Which pressure gives Sr6ZnRu2O12 (C2/m) a volume per atom of 13.831 Å³, allowing 0.050 Å³? The answer comes from calculations with PBE, run in CP2K 2026.2. Runs can only be done at 0, 3, 6 and 9 GPa. Nothing in between is available.

The first run, at 0 GPa, gives 14.186 Å³. We know that pressure lowers the volume per atom. With the value so far too high, the next setting to try is 6 GPa. It gives 13.537 Å³. Joining the last two results by a straight line gives about 3.3 GPa for the target. At 3 GPa, the nearest setting, the result is 13.840 Å³. This lies within the tolerance, and the search ends.